Goal: find the biaxial strain in the (001) plane at which the density of In3TlBi3Sb (Amm2) reaches 8.792 g/cm³, within 0.010 g/cm³. Calculations with PBE in the unnamed code answer this. We can run at -1.5, 0, +1.5 and +3 %, nothing in between.

A first calculation at 0 % yields 8.707 g/cm³.

Stretching a crystal usually lowers its density. With the current value too low, that points to -1.5 %, which gives 8.794 g/cm³.

This is within the tolerance, so the search ends.

Between the runs, exactly 8.792 g/cm³ corresponds to about -1.47 %.